### Finding the share of Bi replaced by Mg at which LiBi (P4/mmm) reaches a target bulk modulus

Question: at which share of Bi replaced by Mg does the bulk modulus of LiBi (P4/mmm) reach 29.78 GPa, within 0.50 GPa? Calculations with r2SCAN in the unnamed code answer it. Runs are possible only at 0, 50, 75 and 100 %.

The first run, at 0 %, gives 37.54 GPa. The first run sits at an end of the available range, and its value is too high. This leaves settings on one side only. The next run uses 75 % and gives 29.46 GPa. This lies within the tolerance, so the search ends after two runs. Interpolation between the runs gives about 72.0 % for exactly 29.78 GPa.